### Electron affinity across sheets that contain germanium

Target: an electron affinity of 5.12 eV, within 0.09 eV. The candidates are 13 sheets that contain germanium. We run rev-vdW-DF2 calculations in Quantum ESPRESSO 7.5, one crystal after another. Earlier calculations give the band gap of each candidate. The table below lists them.

| candidate | form | band gap (eV) |
|---|---|---|
| Ge6Sn2Se5S3 | single layer | 1.084 |
| TlGeF3 | single layer | 4.362 |
| Ge2Bi2Se5 | single layer | 0.719 |
| GeSnTe2 | single layer | 0.696 |
| GeSnPI | single layer | 1.094 |
| GeSnSb4Te8 | single layer | 0.564 |
| GeSn3O4 | single layer | 2.737 |
| Ge2Sb2S5 | parallel, S over a deeper S | 0.476 |
| GeI2 | 4 layers | 1.983 |
| GeSnSe2S2 | single layer | 0.174 |
| GeSb2Te4 | 2 layers | 0.362 |
| GeO | 5 layers | 1.219 |
| Ge2BrN | single layer | 1.098 |

The choice is guided by earlier results for sheets that contain germanium. They show that a larger band gap mostly comes with a smaller electron affinity.

The search begins with GeSnSe2S2, which gives 5.83 eV. Since the value is too high, we look for a larger band gap. Ge6Sn2Se5S3 has 1.084 eV. It gives 3.81 eV. From a linear estimate, the target sits at a band gap of about 0.494 eV. Ge2Sb2S5 (0.476 eV) is the closest candidate left. We get 5.10 eV. This crystal matches the target within the tolerance. The search is done.